Target: an effective electron mass of 0.17 mₑ, within 0.01 mₑ, from a pool of 8 crystals that contain tin. Each run covers one candidate, using PBEsol in VASP.

Below, each candidate is listed with its band gap from earlier calculations.

| candidate | band gap (eV) |
|---|---|
| RbSn2P3O12 (R-3) | 3.6 |
| Sr3Zr2SnO9 (P4/mmm) | 3.0 |
| Sr4ZrHf2SnO12 (P2/m) | 4.1 |
| Ca2TiSnO6 (Pmm2) | 2.8 |
| K2SnPbO3 (C2) | 1.2 |
| ZrSn2N4 (R3m) | 1.0 |
| ZnSnP2 (I-42d) | 0.8 |
| BaZrSn2O7 (Imma) | 2.3 |

Guiding the search is a trend seen earlier in crystals that contain tin, whose members with a larger band gap mostly show a larger effective electron mass.

For RbSn2P3O12, the first candidate, the result is 0.53 mₑ.

Too high. Moving to a smaller band gap, we try Ca2TiSnO6 (2.8 eV) and get 1.75 mₑ.

The rule of thumb fails for Ca2TiSnO6, whose result moved away from the target. Band gap is not everything, so we keep going. With the result too high, we turn to ZnSnP2, which has a smaller band gap (0.8 eV). Result: 0.07 mₑ.

A linear estimate based on the last two results gives a band gap of about 0.9 eV. Of the remaining crystals, ZrSn2N4 is closest at 1.0 eV, and its result is 0.17 mₑ.

This crystal is the one sought, so the search ends after four runs.